### Crystals of space group P4/mmm with a desired mean nearest-neighbour distance

Which of 14 crystals of space group P4/mmm has a mean nearest-neighbour distance of 3.3844 Å, within 0.0400 Å? We calculate the mean nearest-neighbour distance one candidate at a time with r2SCAN in GPAW.

The table gives the known mean atomic mass of every candidate.

| candidate | mean atomic mass (u) |
|---|---|
| LiPb | 107.1 |
| NbAl | 59.9 |
| AlSb | 74.4 |
| K2PdBr4 | 72.0 |
| ZrAl2PbO6 | 44.8 |
| LiAlAg2 | 62.4 |
| NaPb3 | 161.1 |
| HgSnSe2 | 119.3 |
| PbSbNO2 | 75.0 |
| RbWAs2F | 87.6 |
| CaIn2Sn | 97.1 |
| TiTaRu2 | 107.7 |
| KFeF3 | 30.4 |
| LaNbPb2O6 | 74.2 |

Earlier results for crystals of space group P4/mmm show that a higher mean atomic mass mostly goes with a larger mean nearest-neighbour distance, which guides the choice. The first candidate, K2PdBr4, gives 2.7323 Å. Too low. A higher mean atomic mass is needed, so HgSnSe2 (mean atomic mass 119.3 u) is calculated, giving 2.9290 Å. This is too low, so a crystal with a higher mean atomic mass follows: NaPb3 (161.1 u), giving 3.4095 Å. This crystal is the one sought, and the search ends.